Using MACE-MPA-0 in MACE, we look for the share of Br replaced by I that brings the mean nearest-neighbour distance of CsCdBr3 (cubic perovskite) to 3.2033 Å, with a tolerance of 0.0100 Å. The available settings are limited to 0, 33.3, 66.7, 83.3 and 100 %.

Our first try is at 66.7 %, which gives 3.1797 Å. The result falls short of the target, but one point alone gives no direction. A second run at 100 % yields 3.2764 Å.

At 66.7 % we are on one side of the target and at 100 % on the other. A run at 83.3 %, between the two, gives 3.2068 Å. The result falls within the tolerance, so the search is finished after three runs.

The table below lists all the runs described above, in the order in which they were made.

| share replaced (%) | mean nearest-neighbour distance (Å) |
|---|---|
| 66.7 | 3.1797 |
| 100 | 3.2764 |
| 83.3 | 3.2068 |